# Which of the crystals that contain zinc has the wanted maximum zone-centre phonon frequency without LO shift

Which of 11 crystals that contain zinc has a maximum zone-centre phonon frequency without LO shift of 386.7 cm⁻¹, within 8.0 cm⁻¹? The maximum zone-centre phonon frequency without LO shift is calculated for one candidate at a time, with r2SCAN in GPAW.

Table of mean nearest-neighbour distances, one per candidate, from earlier calculations:

```
candidate          mean nearest-neighbour distance (Å)
ZnHgS2 (P6_3mc)                                 2.3856
Zn3HgSe4 (P3m1)                                 2.4743
ZnCd3Se4 (Pm)                                   2.5520
LiZn2Ir (Heusler)                               2.5892
ZnCdSe2 (P3m1)                                  2.5028
ZnHgSe2 (P3m1)                                  2.5082
ZrZn (CsCl type)                                2.8771
ZnCdTe2 (R3m)                                   2.6900
ZnO (zinc blende)                               1.9692
MgZn3Se4 (P-4m2)                                2.4687
LiZn2 (P6/mmm)                                  2.5670
```

The search relies on earlier results for crystals that contain zinc. In these, the maximum zone-centre phonon frequency without LO shift is mostly lower where the mean nearest-neighbour distance is larger.

First: ZnCdTe2. Result: 171.4 cm⁻¹.

That is too low. Next comes a crystal with a smaller mean nearest-neighbour distance: ZnO, at 1.9692 Å. It gives 394.4 cm⁻¹.

This crystal fits. The search is complete after two runs.